We look for the pressure that brings the density of In2SbP (R3m) to 5.64 g/cm³, allowing a tolerance of 0.03 g/cm³. The calculations use MACE-MPA-0 in MACE. Calculations are available only at 0, 2, 4, 6 and 8 GPa, so the answer has to be one of these settings.

The first run, at 0 GPa, gives 5.09 g/cm³. With the value too low, the relevant fact is that pressure raises the density. Accordingly the next run uses 4 GPa, giving 5.47 g/cm³. The linear estimate from the last two runs is about 5.8 GPa. The nearest setting we can use is 6 GPa, giving 5.63 g/cm³. This lies within the tolerance, so 5.64 g/cm³ counts as reached after three runs in total.